Finding the biaxial strain in the (001) plane that gives K2NiO2 (I4/mmm) a chosen band gap

For K2NiO2 (I4/mmm), we search for the biaxial strain in the (001) plane that brings the band gap to 0.64 eV, accepting any result within 0.01 eV. All runs use PBEsol in VASP. Runs are available at -3.6, -2.4, -1.2 and 0 % and at no other settings.

The first run, at 0 %, gives 0.68 eV. With the first run at a limit of the range and its value too high, the remaining choices all lie on one side. The run at -2.4 % yields 0.56 eV. The linear estimate from the last two runs is about -0.8 %. The nearest setting we can use is -1.2 %, and it gives 0.62 eV. Since -1.2 % and 0 % are neighbours among the available settings and the target of 0.64 eV lies between their results, there is nothing further to try. Neither result is within the tolerance. The nearer one belongs to -1.2 %, at 0.62 eV. Interpolating linearly between them, the target would be met at roughly -0.8 %.